To find which of 11 crystals of three elements reaches an elastic constant C44 of 115.33 GPa within 3.00 GPa, the candidates are calculated in turn with PET-OMat-S in UPET. Previous calculations have determined the volume per atom of each candidate. These values are collected in the table below.

```
candidate  structure  volume per atom (Å³)
TiGa2Ag        I-4m2                 16.76
AlCo2Cu2      I4/mmm                 11.55
Ti3NbCu2      P4/mmm                 15.60
NbRu3Si2      P4/mmm                 13.72
TiAl2Co         R-3m                 14.51
Ge5Se4S         R-3m                 22.21
TiAgGe         P-62m                 17.02
Si4GeC          P3m1                 17.29
SnPb2Se3       P-3m1                 29.27
Ta2OsW       Heusler                 16.58
Hf4CN2        I4/mmm                 13.61
```

Earlier results for crystals of three elements show that those with a larger volume per atom mostly have a lower elastic constant C44. The next candidate is chosen with this in mind. The first crystal to be calculated is Ti3NbCu2, and the result is 48.41 GPa. Because the value is too low, the search turns to AlCo2Cu2, which has a smaller volume per atom (11.55 Å³). The calculation gives 127.11 GPa. By a straight line through the two latest results, the target lies near a volume per atom of 12.16 Å³. So next is Hf4CN2, at 13.61 Å³: 114.95 GPa. This value matches 115.33 GPa within the tolerance, so this crystal is the one that was looked for.